Picking one of the crystals that contain boron by its formation energy

Which of 11 crystals that contain boron has a formation energy of -0.62 eV/atom, within 0.10 eV/atom? We calculate the formation energy with PBE+U in VASP, one candidate at a time. For every candidate, the mean atomic mass is known in advance and listed below.

```
candidate	structure	mean atomic mass (u)
Eu2Ni4PtB3	P4/mbm	76.62
BaCrB3O7	Cmme	27.81
Ni5B3O9F	Cm	27.16
SrNi2B2O6	I4/mcm	29.33
CsCoB3F12	Cm	26.60
GdGa4Fe9B	I4/mcm	63.30
Gd5Si2B8	P4/mbm	61.93
Ba2FeB2O6	P2_1/c	40.74
K3MnB2O6	Pnnm	24.15
LaMn3B4O12	R32	26.95
EuGa2B2O7	Cmcm	35.42
```

For crystals that contain boron, earlier results point to a simple trend: the mean atomic mass and the formation energy tend to rise together, so a higher mean atomic mass mostly means a higher formation energy. That trend guides our choice.

Our first calculation is for GdGa4Fe9B, with a result of -0.19 eV/atom. That is too high, so next we take a crystal with a lower mean atomic mass: Gd5Si2B8, whose mean atomic mass is 61.93 u. It gives -0.61 eV/atom. With that, this crystal meets the target of -0.62 eV/atom, and no further candidates need checking.